Question: which pressure gives Ti2CdC (P6_3/mmc) a volume per atom of 14.22 Å³, to within 0.02 Å³? Runs with the unnamed plane-wave code at the PBEsol level settle it. The possible settings are 0, 0.3, 0.7, 1.5 and 3 GPa, and no others.

At 0 GPa, the starting value is 14.55 Å³.

The current value is too high. Pressure lowers the volume per atom, so 0.7 GPa is the next choice, and it gives 14.47 Å³.

A straight line through the last two runs reaches the target near 2.89 GPa. The nearest available setting, 3 GPa, gives 14.22 Å³.

That matches 14.22 Å³ within tolerance, so the search stops here, after three runs.